Data for HfTiCN (P4/mmm): volume per atom against biaxial strain in the (001) plane

For HfTiCN (P4/mmm), the biaxial strain in the (001) plane is to be found at which the volume per atom equals 11.333 Å³ to within 0.020 Å³. The question is answered by calculations with PBE, using VASP. No settings other than 0, +0.75, +1.5 and +2.25 % were considered in the calculations.

A first run is made at +2.25 %. It gives 11.459 Å³. The next run used +1.5 %, which gave 11.324 Å³. This setting was chosen on the side indicated by physics, since stretching a crystal usually gives it more volume and the preceding value was too high. This value lies within the tolerance, so the search was concluded after two runs.